The task is to find the share of Ca replaced by Cd at which CaF2 (fluorite) has a Poisson's ratio of 0.350, within 0.004. Each trial is a PBEsol calculation in VASP 6.6.1. We are restricted to the settings 0, 25, 50, 75 and 100 %, since runs are possible at these and at no others.

At 100 % the calculation gives 0.368.

The opening run, at an extreme setting, gave too high a value. That leaves settings on a single side. Next is 75 %, with a result of 0.353. This lies within the tolerance, so we are finished after two runs.